**Screening crystals of four elements for a target band gap**

Goal: a band gap of 0.97 eV, within 0.10 eV, among 11 crystals of four elements. Candidates are run singly with WC in GPAW. The calculations used structures previously relaxed with PBEsol.

Known mean atomic mass for all candidates is listed below.

| candidate | mean atomic mass (u) |
|---|---|
| AlGa3As2N2 (Fmm2) | 51.8 |
| NaAgB2Se4 (I422) | 58.5 |
| NaLiAl2O4 (C2/m) | 18.5 |
| AlGa2InO6 (R3) | 37.7 |
| AlGa3In2P6 (P3m1) | 54.3 |
| SiGeSn2O6 (R3) | 43.4 |
| Al2GaSb2As (Imm2) | 73.7 |
| ZrTi2TaO8 (Cmm2) | 41.3 |
| In4SbAs2P (Amm2) | 95.2 |
| ScAlCu2O4 (C2/m) | 32.9 |
| LaLuCO (R3m) | 85.5 |

The choice is guided by earlier results for crystals of four elements: where the mean atomic mass is higher, the band gap is mostly smaller.

The first candidate is ScAlCu2O4, with a band gap of 2.02 eV.

The result is above target. Next is AlGa3As2N2, with a higher mean atomic mass of 51.8 u, giving 0.00 eV.

A straight line through the last two results puts the target at a mean atomic mass of about 42.7 u. Closest among those left is SiGeSn2O6 (43.4 u), which gives 1.98 eV.

The search rule, applied to the data collected, narrows the required mean atomic mass to between 43.4 u and 51.8 u. None of the candidates still untested lies inside these limits. AlGa3As2N2 came closest, with 0.00 eV. The search is therefore stopped without a crystal that meets the target of 0.97 eV.